# Which biaxial strain in the (001) plane brings KLaRuO4 (I4mm) to the wanted mean nearest-neighbour distance?

The task is to find the biaxial strain in the (001) plane that brings the mean nearest-neighbour distance of KLaRuO4 (I4mm) to 2.0918 Å, within 0.0007 Å. Calculations with PBEsol in Quantum ESPRESSO answer it. We restrict the search to 0, +1.5, +3 and +4.5 %, since the setup allows runs at these settings only.

The first run, at +4.5 %, gives 2.0996 Å. The result so far is too high. Since stretching a crystal usually moves its atoms apart, the search moves to +1.5 %, which gives 2.0914 Å.

That meets the tolerance, and the search for 2.0918 Å ends here. If we interpolate between the runs, exactly 2.0918 Å falls at about +1.65 %.